**Finding the share of As replaced by P that gives CaAgAs (P-62m) a target bulk modulus**

The question here is at which share of As replaced by P the bulk modulus of CaAgAs (P-62m) reaches 64 GPa, within 1 GPa, and we answer it with SevenNet-0 calculations in SevenNet 0.13.0. Only the settings 0, 33.3, 66.7 and 100 % are available for runs, so the search is limited to these.

At 100 %, the first calculation yields 68 GPa.

The first run used the setting at the very end of the range, and its result came out too high. That leaves only the settings on one side of it, so the next run used 66.7 %, which gave 64 GPa.

This meets the tolerance, and the search is finished.